Finding the biaxial strain in its plane that gives InTe (single layer) the wanted minimum direct gap

The question here is which biaxial strain in its plane gives InTe (single layer) a minimum direct gap of 1.258 eV, within 0.020 eV, and we settled it with PBE calculations in FLEUR. Calculations are available only at 0, +0.5, +1 and +2 %, so the answer is limited to these settings.

The search began at 0 %, where the value is 1.436 eV. With the first run at an extreme setting giving too high a value, there was only one way to go, and +1 % was run next, giving 1.268 eV. With this the target of 1.258 eV is met within the tolerance, and the search is complete.